Screening crystals that contain aluminium for transverse speed of sound

We seek, among 10 crystals that contain aluminium, a crystal whose transverse speed of sound is 1.952 km/s to within 0.100 km/s. Each candidate is calculated in turn using PET-OMAD-S in UPET.

For all candidates, the mean atomic mass is available beforehand:

| candidate | mean atomic mass (u) |
|---|---|
| Al2GaInSb4 (Pm) | 90.69 |
| LiAl (Fd-3m) | 16.96 |
| AlInBi2 (P3m1) | 139.94 |
| Ti3Ta2Al11 (P4mm) | 50.14 |
| Al2GaSb3 (P3m1) | 81.49 |
| SrAl2C2 (P-3m1) | 33.12 |
| Ta2Al3C4 (P6_3/mmc) | 54.54 |
| MgAl4SnN6 (Cm) | 27.92 |
| AlGaInP3 (Imm2) | 50.74 |
| Sc2AlN3 (I4/mmm) | 26.49 |

Earlier results for crystals that contain aluminium show that those with a higher mean atomic mass mostly have a lower transverse speed of sound. This guides the choice of the next candidate.

The first candidate is AlGaInP3. Its transverse speed of sound comes out as 3.073 km/s. The result exceeds the target. We therefore choose Al2GaSb3, whose mean atomic mass is higher (81.49 u), and obtain 2.437 km/s. Linear estimate from the last two points: a mean atomic mass of about 104.94 u. The closest remaining candidate is Al2GaInSb4, at 90.69 u, which gives 2.308 km/s. This result is too high. A crystal with a higher mean atomic mass is tried next. That is AlInBi2, with a mean atomic mass of 139.94 u. It gives 1.536 km/s. After four runs, the interval for mean atomic mass has narrowed to 90.69 u to 139.94 u. This follows from the results and from the rule used to choose each candidate. Since no untried candidate lies in the interval, no further run is made. The closest value found was 2.308 km/s, obtained for Al2GaInSb4.